### Finding the pressure that gives LiZnP (half-Heusler) the shear modulus we want

Our task is to find the pressure at which LiZnP (half-Heusler) has a shear modulus of 59.76 GPa, within 0.70 GPa. We shall do this by running PBEsol calculations in VASP. Runs are possible at 0, 3, 6 and 12 GPa, and at no other settings in between or beyond these.

A first run at 0 GPa returns 54.98 GPa. Our first run sat at one end of the range of settings, and the value it gave was too low. The only way forward is towards the other end, so we try 3 GPa next and obtain 59.72 GPa. That meets the target: at 3 GPa the value is 59.72 GPa.